Here the goal is a mean nearest-neighbour distance of 2.51 Å, to within 0.04 Å, and the candidates are 11 crystals of three elements. Using r2SCAN in the unnamed code, we calculate them one at a time.

The mean atomic mass of every candidate is already known:

| candidate | structure | mean atomic mass (u) |
|---|---|---|
| Al4SbAs3 | Amm2 | 56.81 |
| Zr2HfN3 | P2/m | 67.16 |
| Ca5Br8Cl2 | P4/n | 60.70 |
| Zr3HfSi8 | P-1 | 56.40 |
| LaIn2N3 | P-3m1 | 68.43 |
| Si3SnO8 | P2/m | 27.58 |
| WMo2O9 | P-3m1 | 43.31 |
| SrPd2Ge2 | I4/mmm | 89.14 |
| Hf2CN | Pmmn | 95.75 |
| SnPN3 | Amm2 | 38.34 |
| NbCoMo | Ima2 | 82.60 |

Earlier results for crystals of three elements offer a useful guide: those with a higher mean atomic mass mostly have a larger mean nearest-neighbour distance as well.

The search begins with SnPN3, giving 1.72 Å.

Since the value falls short, we look for a higher mean atomic mass and choose NbCoMo, with 82.60 u. Its result is 2.52 Å.

With this result, the search is over: this is the crystal we wanted, found after two runs.